## Screening crystals that contain gallium by formation energy

Here the task is to find, among 11 crystals that contain gallium, a crystal whose formation energy is -0.267 eV/atom, with a tolerance of 0.030 eV/atom. Each candidate is calculated separately with LDA, running CP2K. The table below lists the volume per atom of every candidate, taken from earlier calculations.

```
candidate    structure  volume per atom (Å³)
AlGa3SbN3         P3m1                 14.69
GaIn4BSb6           Cm                 29.68
AlGa7Sb8          Pmm2                 27.85
Ga2SbAs           P3m1                 24.99
GaP           wurtzite                 19.70
Al3Ga5As5N3       P3m1                 17.59
Ca2GaSb           Amm2                 25.99
Al3GaInP5          R3m                 20.88
ScGaN2            R-3m                 10.07
Ga2InAs3         I-4m2                 23.96
GaInSbN           P3m1                 20.98
```

I rely on a pattern seen earlier for crystals that contain gallium: those with a larger volume per atom mostly show a higher formation energy.

To begin, I calculate GaIn4BSb6 and obtain a formation energy of 0.079 eV/atom. The result is too high. The next candidate should have a smaller volume per atom, so I take Ga2SbAs, with 24.99 Å³, and obtain -0.194 eV/atom. From a linear estimate based on the last two results, the target should lie near a volume per atom of 23.74 Å³. The closest remaining candidate is Ga2InAs3 (23.96 Å³). It gives -0.269 eV/atom. That meets the target -0.267 eV/atom within the tolerance, so the search ends with this crystal.